This search targets a minimum direct gap of 1.83 eV, within 0.03 eV, for C (P6_3/mmc), varying the thickness of a hydrogen-capped film with (10-10) faces. All runs use revPBE in GPAW 26.7.0. Prior to these calculations, the structures were relaxed with PBE. Runs can be performed at 4.4, 8.7, 13.1 and 17.4 Å, and at no other setting.

At 13.1 Å, the first run yields 1.93 eV.

Too high so far. The direction cannot be inferred from a single run, so the next run is at 4.4 Å, with a result of 2.52 eV.

Since the result moved away from the target, the next setting, 17.4 Å, lies on the other side. It gives 1.84 eV.

The result agrees with the target of 1.83 eV within the tolerance, so no further runs were made.